**Screening films with (010) faces that contain germanium for a wanted work function**

Out of 8 films with (010) faces that contain germanium, we want the one with a work function of 4.465 eV within 0.040 eV. The work function comes from PBE calculations in GPAW, done candidate by candidate.

The table below lists the mean nearest-neighbour distance of each candidate, taken from earlier calculations.

| candidate | crystal structure | film | mean nearest-neighbour distance (Å) |
|---|---|---|---|
| TiTaGe2(010) | Amm2 | 6.1 Å | 2.627 |
| Si6GeC(010) | Cm | 5.6 Å | 2.107 |
| TiNbGe2(010) | Cmmm | 9.5 Å | 2.633 |
| WMoSi3Ge(010) | Amm2 | 4.6 Å | 2.550 |
| CoNiSiGe(010) | Pmc2_1 | 17.7 Å | 2.297 |
| ZnGa4PtGe4(010) | – | 12 Å, Ge at the surface | 2.619 |
| PtIrGe2(010) | Pmc2_1 | 12.6 Å | 2.467 |
| YGe(010) | Cmcm | 5.4 Å | 2.888 |

Among films with (010) faces that contain germanium, a larger mean nearest-neighbour distance mostly goes with a smaller work function, according to earlier results. This tells us where to look first.

Our first calculation is for YGe(010): 2.664 eV.

Below target, so we go to CoNiSiGe(010), whose mean nearest-neighbour distance is smaller at 2.297 Å. Result: 4.314 eV.

The result is below the target. We move to a smaller mean nearest-neighbour distance and pick Si6GeC(010) (2.107 Å), which gives 4.825 eV.

Closing this search with no result. The mean nearest-neighbour distance we need lies between 2.107 Å and 2.297 Å, judging from the results and from the rule we used to choose candidates. There is no candidate left untried in that range. Our best result was 4.314 eV, obtained for CoNiSiGe(010).